Question: which biaxial strain in the (0001) plane gives Fe3PO7 (R3m) a band gap of 2.17 eV, within 0.01 eV? It is answered by runs with mBJ in VASP 6.6.1. The crystal structures were relaxed beforehand with another method, PBE. Only the following settings are available: -2.4, -1.2, 0, +1.2 and +2.4 %.

At 0 %, the first run gives 2.15 eV. Since the value is too low and a single run gives no direction, a second run follows at +2.4 %, with 2.19 eV. By a linear estimate from the last two runs, the target lies near +1.2 %. The closest setting available, +1.2 %, gives 2.17 eV. Since this lies within the tolerance of the target value, no further runs are needed.